## Finding the biaxial strain in the (110) plane that gives ZnTe (zinc blende) a set volume per atom

We calculate the volume per atom of ZnTe (zinc blende) with PBEsol in the unnamed code at several values of the biaxial strain in the (110) plane until it equals 28.266 Å³ within 0.030 Å³. The available settings are 0, +0.5, +1 and +1.5 %, and no others.

First, at +1.5 %, the result is 28.454 Å³. Because stretching a crystal usually gives it more volume, a value that is too high calls for +0.5 %. Result: 28.082 Å³.

Drawing a straight line through the last two results gives roughly +0.99 %. The closest setting, +1 %, yields 28.266 Å³. The target of 28.266 Å³ is met within the tolerance, and the search stops here.